The task: find the biaxial strain in the (0001) plane at which Ru (hcp) has an in-plane stress of -13.2 GPa, give or take 1.0 GPa. Calculations with SCAN, run in GPAW 26.7.0, will answer it. Keep in mind that runs can only be done at the following settings: -1.6, -0.8, +0.8 and +1.6 %.

Starting at -0.8 %, the result is -6.0 GPa.

So far the value is too high. Since more stretching needs more tensile stress, the next setting should lie on the side this points to, so we try -1.6 %. It gives -12.6 GPa. This result is close enough to the target of -13.2 GPa, and the search stops here after two runs.